**Selection from crystals of space group Pm on the basis of volume per atom**

The aim was to find which of 9 crystals of space group Pm has a volume per atom of 12.1 Å³ to within 0.7 Å³. Candidates were calculated one after another with CP2K at the LDA level. Values of the mean atomic mass, available for all candidates beforehand, are collected below.

| candidate | mean atomic mass (u) |
|---|---|
| Mg2Hg2Te3Se | 113.95 |
| Cd3Ni4Si3 | 65.63 |
| In3Ni4Si3 | 66.35 |
| Ga4TeSeS2 | 68.70 |
| Ga4Te2SeS | 80.64 |
| Sc2GaBN4 | 28.31 |
| Co3NiSi3Ge | 49.05 |
| GaGeSnSb3Te8 | 117.65 |
| SiGe5N8 | 35.95 |

The choice of the next candidate was based on earlier results for crystals of space group Pm, according to which a higher mean atomic mass is mostly accompanied by a larger volume per atom.

1. For Ga4Te2SeS, the first candidate, the volume per atom was calculated as 25.8 Å³.
2. The result lay above the target. Accordingly, a candidate with a lower mean atomic mass was selected, namely Sc2GaBN4 (28.31 u), which gave 10.1 Å³.
3. According to a linear estimate, the target corresponded to a mean atomic mass of about 34.98 u. The next candidate was SiGe5N8 (35.95 u), which gave 11.6 Å³.

This crystal matches the target of 12.1 Å³ within the tolerance and was accordingly taken as the result of the search.